## Going through crystals that contain germanium for one with the wanted shear modulus

Which of these 12 crystals that contain germanium has a shear modulus of 78.19 GPa, give or take 3.00 GPa? We work through them one by one with PET-OMat-S+D3(BJ) runs in UPET. From earlier calculations we already know the mean nearest-neighbour distance for every candidate. Here they are:

```
candidate        structure  mean nearest-neighbour distance (Å)
GeSn3Se4S4            P3m1                                 2.57
Zr3Ge3N8                R3                                 1.90
GeSnSeS3              P3m1                                 2.53
Si2GeN4             P2_1/m                                 1.75
Hf5GeN8                 Pm                                 2.00
Si3Ge2SnN8              Pm                                 1.78
Ge3Sn3N8              Imm2                                 2.00
TiGeTe6               C2/m                                 2.79
Si4GeSnN8               Pm                                 1.76
HfPtGe        half-Heusler                                 2.65
HfGeSn3Se5S5          P3m1                                 2.61
GeSnSb4Se8              Cm                                 2.78
```

Earlier results for crystals that contain germanium show that those with a larger mean nearest-neighbour distance mostly have a lower shear modulus, which helps pick the next candidate.

Starting with Hf5GeN8: 45.88 GPa. Too low, so we chose Si2GeN4, with a smaller mean nearest-neighbour distance of 1.75 Å. It gives 101.63 GPa. Drawing a straight line through the two latest points suggests a mean nearest-neighbour distance near 1.86 Å. So next is Zr3Ge3N8 (1.90 Å): 54.67 GPa. The linear estimate points to a mean nearest-neighbour distance of about 1.82 Å. Closest among the rest is Si3Ge2SnN8, with 1.78 Å. Result: 77.63 GPa. That matches 78.19 GPa within the tolerance, so this is our crystal.